At which biaxial strain in the (001) plane does the density of ZnP2O6 (Cc) reach 3.02 g/cm³? We allow a tolerance of 0.01 g/cm³ and find the answer with PBEsol calculations in VASP. Only the following settings are open to us for calculations: -1, 0, +1 and +2 %. Any answer must come from one of these.

Our first calculation is at 0 %, and the result is 3.07 g/cm³. At this point the result is too high. Here a basic fact helps us: stretching a crystal usually lowers its density. Following it, we choose +2 % for the next run and obtain 2.98 g/cm³. A linear estimate from the last two runs puts the target at about +1.1 %. The nearest setting we can use is +1 %, which gives 3.02 g/cm³. This is within the tolerance, so we stop. In total the search needed three runs.